# Finding a crystal with a specified maximum gap near the Fermi level among point defects in crystals that contain indium

For 8 point defects in crystals that contain indium, the aim is to find one with a maximum gap near the Fermi level of 0.5 eV (tolerance 0.1 eV). The maximum gap near the Fermi level was obtained one candidate at a time, using PBE in SIESTA 5.4.2.

Earlier calculations provide distance to the site's neighbours for all candidates, as summarised below.

| candidate | crystal structure | defect | mean distance to neighbours (Å) |
|---|---|---|---|
| ZnIn2O4 | spinel | 25% Ge | 2.08 |
| GaInSeS | – | Br-doped, sheet, cell of 36 atoms | 2.78 |
| ScGa2InO6 | R3 | 12.5% Sn | 2.19 |
| Sc2InN3 | P-3m1 | O-doped, cell of 24 atoms | 2.35 |
| InHO2 | Pmn2_1 | P-doped, cell of 32 atoms | 1.91 |
| InHF2 | P4/mmm | Sn-doped, cell of 32 atoms | 1.79 |
| InGaZnO4 | R3m | F-doped, cell of 28 atoms | 2.20 |
| AlInP2 | P3m1 | 11.1% Zn | 2.46 |

The choice was guided by a trend seen in earlier results for point defects in crystals that contain indium: a larger distance to the site's neighbours mostly comes with a larger maximum gap near the Fermi level.

Starting with Br-doped GaInSeS, a value of 1.3 eV is found. To bring the result down, F-doped InGaZnO4 was tried, having a smaller distance to the site's neighbours of 2.20 Å. It gives 1.0 eV. Too high a value is obtained, so the search moves to a smaller distance to the site's neighbours. P-doped InHO2, at 1.91 Å, gives 0.6 eV. The search therefore stops here, since this is the crystal that was sought.